### Which of the crystals of two elements had the wanted mean nearest-neighbour distance

To find which of 9 crystals of two elements reached a mean nearest-neighbour distance of 2.6686 Å, within 0.0300 Å, candidates were calculated singly with SevenNet-l3i5+D3(BJ) in SevenNet 0.13.0.

The known mean atomic mass of the candidates is shown in the following table.

| candidate | structure | mean atomic mass (u) |
|---|---|---|
| HfSe2 | CdI2 type | 112 |
| Li3N | P6/mmm | 9 |
| GaSe | P-6m2 | 74 |
| Bi8Se9 | R-3m | 140 |
| TiO2 | P6_222 | 27 |
| HS | P4_12_12 | 17 |
| SnO2 | rutile | 50 |
| SrO | rock salt | 52 |
| HfO2 | Pbca | 70 |

Earlier results for crystals of two elements showed that those with a higher mean atomic mass mostly had a larger mean nearest-neighbour distance, and this guided the choice.

1. The first candidate was Li3N, with a mean nearest-neighbour distance of 1.9875 Å.
2. Since the value was below the target, HfO2 was tried next, with a higher mean atomic mass of 70 u. The result was 2.0958 Å.
3. The value was too low, pointing to a higher mean atomic mass. The next candidate, HfSe2 with 112 u, gave 2.6695 Å.

That was close enough to 2.6686 Å, so this crystal was the one the search had been looking for. It took three runs.